### Solution: choosing the shear strain ε_xy that gives Pd (fcc) its wanted energy above the undeformed crystal

Using r2SCAN in the unnamed plane-wave code, runs at several settings of shear strain ε_xy are made until the energy above the undeformed crystal of Pd (fcc) lies within 0.1 meV/atom of 0.4 meV/atom. Results can be obtained for +0.29, +0.57, +0.86, +1.14, +1.43, +1.71 and +2 %, and for no other settings.

Run one is made at +1.14 % and gives 1.8 meV/atom. Next step: +0.29 %, chosen because the value is too high and the energy rises as the crystal is deformed further. This run gives 0.1 meV/atom.

Since the target falls between the values at +0.29 % and +1.14 %, +0.86 % is tried, giving 1.0 meV/atom. The runs at +0.29 % and +0.86 % bracket the target. A run at +0.57 %, between them, gives 0.4 meV/atom. The search therefore ends here, after four runs, with a result close enough to 0.4 meV/atom.